Problem: at which pressure does the lattice parameter b of ZrTi2VSi4 (Pmmm) reach 4.321 Å, to within 0.010 Å? We answer this with r2SCAN+D3(BJ)-ATM calculations in the unnamed plane-wave code. Keep in mind that calculations are available only at 0, 3, 6 and 12 GPa, so the answer has to be one of these settings.

The calculation at 3 GPa comes out at 4.265 Å.

So far the result is too low. Recall that pressure usually shortens the lattice parameters. Following that, we try 0 GPa next and obtain 4.316 Å.

That is close enough to the target of 4.321 Å, and the search ends after two runs.